The question is which of 14 crystals that contain sulfur has a density of 4.0 g/cm³, within 0.2 g/cm³. We calculate the density one candidate at a time, with rev-vdW-DF2 in VASP.

For every candidate we already have the mean atomic mass, and the table gives it.

| candidate | structure | mean atomic mass (u) |
|---|---|---|
| ZnSnSeS | R3m | 73.78 |
| TiSnS4 | C2/m | 49.14 |
| CdSe4S | Pmn2_1 | 76.73 |
| Hf2VTe2S4 | C2/m | 87.93 |
| VPtS4 | P-3m1 | 62.38 |
| PtSeS | R3m | 102.04 |
| Mo4Te5SeS2 | Cm | 97.07 |
| In8Se7S | Pm | 93.96 |
| Sn2SeS | Pmn2_1 | 87.11 |
| Sn4Sb3AsTe8S2 | Cm | 111.11 |
| W2SeS3 | Cm | 90.47 |
| AlCuS2 | Amm2 | 38.66 |
| PtSeS | P-3m1 | 102.04 |
| HfTeS | P3m1 | 112.72 |

In earlier results for crystals that contain sulfur, the mean atomic mass and the density mostly rise together: a higher mean atomic mass tends to come with a higher density. This informs which candidate we take.

1. Our first choice is HfTeS. The result is 7.2 g/cm³.
2. The result exceeds the target. Next comes CdSe4S, with a lower mean atomic mass of 76.73 u, and it gives 4.0 g/cm³.

That matches the target of 4.0 g/cm³, so this crystal is the one sought.